The task is to find the biaxial strain in the (001) plane at which MoB (Cmcm) has a density of 8.398 g/cm³, within 0.020 g/cm³. Each trial is a rev-vdW-DF2 calculation in VASP 6.6.1. The settings at which a run can be made are -1.6, -0.8, 0, +0.8 and +1.6 %, and none besides.

We begin at 0 % and obtain 8.580 g/cm³. It is known that stretching a crystal usually lowers its density. With the present result too high, that points us towards +0.8 %, and the calculation there gives 8.492 g/cm³. A straight line through the last two runs reaches the target at about +1.65 %. The nearest available setting is +1.6 %, which gives 8.404 g/cm³. We are within the tolerance, so the search is complete.

Below, the runs just described are set out in the order in which they were carried out.

| strain (%) | density (g/cm³) |
|---|---|
| 0 | 8.580 |
| 0.8 | 8.492 |
| 1.6 | 8.404 |